The surface energy of 11 films with (110) faces is not yet known. One with 3.20 J/m², within 0.10 J/m², is wanted. They are calculated one at a time with PBE in GPAW.

Earlier calculations provide the mean nearest-neighbour distance of every candidate. The table shows them.

| candidate | crystal structure | film | mean nearest-neighbour distance (Å) |
|---|---|---|---|
| GaAlAs2(110) | P4/mmm | 8.0 Å | 2.63 |
| Ca(110) | fcc | 7.8 Å | 3.79 |
| LiI(110) | rock salt | 6.4 Å | 2.91 |
| AlN(110) | rock salt | 7.2 Å | 1.97 |
| AlGaCo2(110) | P4/mmm | 10.1 Å | 2.45 |
| KCl(110) | CsCl type | 8.1 Å | 3.28 |
| SiO2(110) | C222_1 | 4.4 Å | 1.65 |
| LiGaTe2(110) | I-42d | 9.1 Å | 2.63 |
| YGe(110) | Cmcm | 12.0 Å | 2.81 |
| Ti2N(110) | I4_1/amd | 4.4 Å | 1.97 |
| Ti2CN(110) | P4/mmm | 8.6 Å | 2.08 |

The candidates are films with (110) faces. In earlier results for such crystals, a larger mean nearest-neighbour distance mostly went with a lower surface energy. This rule guides the search.

1. Ca(110) goes first and gives 0.53 J/m².
2. Since this falls short of the target, the search moves to a smaller mean nearest-neighbour distance. Ti2CN(110) has 2.08 Å and gives 1.36 J/m².
3. The value is too low. So the next pick is AlN(110), whose mean nearest-neighbour distance is smaller, at 1.97 Å. It gives 3.16 J/m².

This crystal meets the target of 3.20 J/m². The search stops here.